Matching a target minimum optical phonon frequency within a set of crystals of space group Cm

The task is to find, among 11 crystals of space group Cm, a crystal with a minimum optical phonon frequency of 77.38 cm⁻¹ within 2.00 cm⁻¹. We calculate one candidate after another with PET-OMat-S, using UPET 0.3.1. The following table shows the bulk modulus of the candidates, which earlier calculations provide.

| candidate | bulk modulus (GPa) |
|---|---|
| Ta3SbN4O4 | 209.0 |
| Mg5HgTe5S | 35.8 |
| Al2GaSbP2 | 66.1 |
| Nb3Co6CuW3 | 219.2 |
| Si6Sn5C | 37.6 |
| BaSrCd4Si4 | 50.3 |
| Nb4VC2N3 | 265.2 |
| AlIn6As5N2 | 60.9 |
| Ge6SnTe6Se | 30.1 |
| In8SbP7 | 53.3 |
| Mg2CdHgTe4 | 35.1 |

To choose the next candidate, I rely on earlier results for crystals of space group Cm: those with a higher bulk modulus mostly have a higher minimum optical phonon frequency.

1. We start with Mg2CdHgTe4, whose minimum optical phonon frequency comes out at 23.85 cm⁻¹.
2. The value falls short of the target. We therefore try Ta3SbN4O4, which has a higher bulk modulus of 209.0 GPa, and obtain 76.72 cm⁻¹.

The result falls within the tolerance, so this is the crystal the search is after.